Finding the share of Si replaced by Sn that gives Si3Ge3N8 (Pm) a chosen lattice parameter b

The aim here is to find the share of Si replaced by Sn that gives Si3Ge3N8 (Pm) a lattice parameter b of 3.1878 Å, within 0.0100 Å. All runs use PBE, in VASP. Values can be obtained at 0, 33.3, 66.7 and 100 %, but not in between.

The search starts at 0 %. This gives 3.0143 Å. The opening run used the extreme setting at one end. Its result was too low. So the search moves inward to 33.3 %. This gives 3.0970 Å.

By a linear estimate from the last two runs, the target lies at about 70 %. The next run is at 66.7 %, the closest setting. It gives 3.1836 Å. This lies close enough to the target of 3.1878 Å. The search stops after three runs.